Using the unnamed code with PBEsol, I determine which of 11 crystals that contain gallium has a shear modulus of 18.1 GPa, to within 3.0 GPa, by calculating one candidate after another.

From earlier calculations I already have the formation energy for every candidate:

| candidate | formation energy (eV/atom) |
|---|---|
| GaCdCuS3 (Cm) | −0.59 |
| GaInCdTe4 (I-4) | −0.33 |
| ScGa2N3 (Imm2) | −0.90 |
| Sc7Ga5Ge6O30 (P1) | −2.45 |
| AlGa5As5P (P3m1) | −0.33 |
| Sc2Zn2GaInO8 (Cm) | −2.23 |
| Al2GaB5N8 (Pm) | −0.92 |
| MgGa2SnN4 (Pm) | −0.45 |
| Al2GaN3 (P3m1) | −1.17 |
| Al2Ga4As5P (C222) | −0.37 |
| GaAlN2 (P3m1) | −1.02 |

I guide the choice by a trend seen in earlier results for crystals that contain gallium: those with a higher formation energy mostly have a lower shear modulus.

Run 1: GaAlN2, with a shear modulus of 112.5 GPa. The value is above the target. I move to GaInCdTe4, whose formation energy is higher (−0.33 eV/atom), and obtain 16.4 GPa. This is the crystal sought. The search is complete.